Finding the biaxial strain in the (001) plane at which Se (Pm-3m) reaches a given volume per atom

Using r2SCAN+D3(BJ) in GPAW 26.7.0, we search for the biaxial strain in the (001) plane at which the volume per atom of Se (Pm-3m) lies within 0.05 Å³ of 22.22 Å³. In this exercise the calculations can be carried out only at the settings 0, +1.2, +2.4 and +3.6 %, so the answer must be chosen from among these values.

The first run, at 0 %, gives 21.82 Å³.

So far the value is too low. Since stretching a crystal usually gives it more volume, the next setting should lie on the side that corrects this, and we therefore try +2.4 %, which gives 22.58 Å³.

If the last two results are joined by a straight line, the target falls at about +1.3 %. We calculate at +1.2 %, the available setting nearest to it, and get 22.24 Å³.

The result is within the tolerance of the target, so we stop here, having made three runs.